## Screening crystals of space group Imm2 by density

For 12 crystals of space group Imm2, a density of 3.88 g/cm³ is sought, within 0.30 g/cm³. One candidate at a time is calculated, using PBEsol in VASP 6.6.1. For each candidate, the mean atomic mass is known in advance. The values are as follows.

```
candidate    mean atomic mass (u)
NbV2WSe8                     84.2
AlGa2As2N                    55.0
GaIn4Sb3P2                   95.6
Cd2SnSeS2                    81.1
Al3In2As5                    68.5
B5As2P3                      29.7
TaNbMoC3                     67.6
ScSbTe2Se                   100.2
Si4GeC5                      24.5
CoAg3                        95.6
Ti2MoCN2                     38.6
ZrHfGa2P4F2                  57.1
```

It has been found for crystals of space group Imm2 that, where the mean atomic mass is higher, the density is mostly higher as well. This guides the search. For ScSbTe2Se, taken first, a density of 6.09 g/cm³ is found. This is too high. So a crystal with a lower mean atomic mass is taken next: Al3In2As5, with 68.5 u. It gives 4.57 g/cm³. From a straight line through the last two results, about 54.1 u is expected for the mean atomic mass. AlGa2As2N is nearest among those left, with 55.0 u. It gives 5.08 g/cm³. For AlGa2As2N, the value moved the wrong way. The mean atomic mass is therefore not the only factor. The search goes on. To bring the value down, the next candidate has a lower mean atomic mass: Ti2MoCN2 (38.6 u). The result is 6.64 g/cm³. The result for Ti2MoCN2 moved away from the target. This goes against the rule of thumb. So the mean atomic mass is not all that counts. The search is continued. To bring the value down, the next candidate needs a lower mean atomic mass. That is Si4GeC5, with 24.5 u, which gives 3.82 g/cm³. This is the crystal that was looked for, and the search ends.